Finding the biaxial strain in the (001) plane that gives BaCaTi2O6 (Imm2) a wanted band gap

At which biaxial strain in the (001) plane does the band gap of BaCaTi2O6 (Imm2) reach 2.29 eV, within 0.01 eV? We answer this with LDA calculations in SIESTA. All structures had first been relaxed with a separate method, PBEsol. Only the settings -2, -1, 0, +1 and +2 % are available for runs.

The first run, at 0 %, gives 2.24 eV. The result lies below the target. A second run at -1 % shows which way to go: it gives 2.28 eV. That is close enough to 2.29 eV, so we stop.